# Choosing the isotropic strain to tune the band gap of BeS (zinc blende)

We searched for the isotropic strain that brings the band gap of BeS (zinc blende) to 3.24 eV within 0.02 eV, using PBE in the unnamed code. No setting other than -2.31, -0.66, 0, +1.41 and +2.97 % can be run.

A first calculation at 0 % yields 3.15 eV. That is too low, and one run does not show which way to go, so a second run follows at +1.41 %. It gives 3.23 eV. The target, 3.24 eV, is met within tolerance, and the search ends.